# Adjusting biaxial strain in the (10-10) plane to reach a set volume per atom for AlGa2As3 (P3m1)

At which biaxial strain in the (10-10) plane does the volume per atom of AlGa2As3 (P3m1) reach 23.01 Å³, within 0.03 Å³? This is answered with GFN1-xTB calculations in tblite 0.8.0. Calculations can be carried out only at the following settings: -2.4, -1.6, -0.8 and 0 %.

Starting at 0 %, the result is 23.22 Å³.

Physically, stretching a crystal usually gives it more volume. The value so far being too high, the next run uses -0.8 % and produces 22.99 Å³.

Here the result falls within the tolerance, which concludes the search.

An interpolation between the runs places exactly 23.01 Å³ at about -0.730 %.